Picking out one of the films with (001) faces with a given maximum atomic spin moment

We have 8 films with (001) faces and want the one whose maximum atomic spin moment is 6.75 μB, within 0.10 μB. Each candidate gets its own r2SCAN calculation in VASP 6.6.1, one after another. All crystal structures had been relaxed with PBEsol before these calculations were run.

Each candidate's density of states near the Fermi level is already known from earlier calculations, and the table below lists them:

| candidate | crystal structure | film | DOS within 0.2 eV of the Fermi level (states/eV per atom) |
|---|---|---|---|
| MnB(001) | Pnma | 4.1 Å | 0.583 |
| CrSb2(001) | Pnnm | 7.8 Å | 0.425 |
| GdP(001) | – | 8 Å, Gd at the surface | 0.055 |
| NiCu(001) | C2/m | 12.7 Å | 0.919 |
| CoPd(001) | C2/m | 8.7 Å | 0.786 |
| Ti2Co(001) | I4/mmm | 9.5 Å | 1.248 |
| HfMnAu(001) | – | 12 Å, Mn at the surface | 0.502 |
| FeCo2Ni2Pt(001) | – | 10 Å, Fe at the surface | 0.850 |

We lean on earlier results for films with (001) faces here, which show that those with a higher density of states near the Fermi level mostly have a smaller maximum atomic spin moment.

Beginning with CoPd(001), we get a maximum atomic spin moment of 2.17 μB. The value is too low. The next choice is therefore GdP(001), which has a lower density of states near the Fermi level of 0.055 states/eV per atom, and its result is 6.79 μB. With 6.79 μB, GdP(001) meets the target of 6.75 μB. The search took two runs.